To find the strain along [001] under uniaxial stress that brings the volume per atom of BaO2 (I4/mmm) to 16.54 Å³ within 0.01 Å³, runs with r2SCAN+D3(BJ)-ATM in the unnamed code are made at several settings. Runs could be performed at -0.75, 0, +0.75 and +1.5 % and at no other settings.

To begin with, a run at 0 % gives 16.45 Å³.

Here the value was too low, and stretching a crystal usually gives it more volume. The next setting chosen on that basis was +0.75 %, giving 16.54 Å³. That result is within the tolerance, and no further runs were needed.